The aim of this part of the work was to locate the biaxial strain in the (100) plane for which the mean nearest-neighbour distance of TiWO4 (Pmmm) equals 1.9698 Å within a tolerance of 0.0030 Å. The calculations were carried out with PBEsol in VASP. Since runs are possible only at -1.5, 0, +1.5 and +3 %, the answer is restricted to these values.

The search started from 0 %, which gives a value of 1.9623 Å.
It is known that stretching a crystal usually moves its atoms apart. As the current result was too low, this pointed to +3 % as the next setting, and the run there gave 1.9869 Å.
The straight line defined by the last two results crosses the target at approximately +0.9 %, so the next run was made at +1.5 %, the nearest available setting. It yields 1.9755 Å.
No available setting reached the target of 1.9698 Å within the tolerance. Although it lies between the results for the adjacent settings 0 % and +1.5 %, both miss it, with +1.5 % coming closest at 1.9755 Å. A straight line between the two results would reach the target at about +0.9 %.